The aim is to find the biaxial strain in the (0001) plane giving Zn3TeSeS (P3m1) a mean nearest-neighbour distance of 2.4008 Å, accurate to 0.0005 Å. Each run is a PBEsol calculation in VASP. We can run calculations at -1.5, -1, -0.5 and 0 % and at no other settings.

The first run, at 0 %, gives 2.4104 Å. The current value is too high. It is known that stretching a crystal usually moves its atoms apart, so -0.5 % is the sensible next step. The run at -0.5 % gives 2.4073 Å. A straight line through the last two runs reaches the target at about -1.55 %. The nearest available setting is -1.5 %, which gives 2.4009 Å. This meets the target of 2.4008 Å within the tolerance, so no further runs are needed.

All of the runs above are collected in the following table, in the order in which they were made.

```
strain (%)  mean nearest-neighbour distance (Å)
0                                        2.4104
-0.5                                     2.4073
-1.5                                     2.4009
```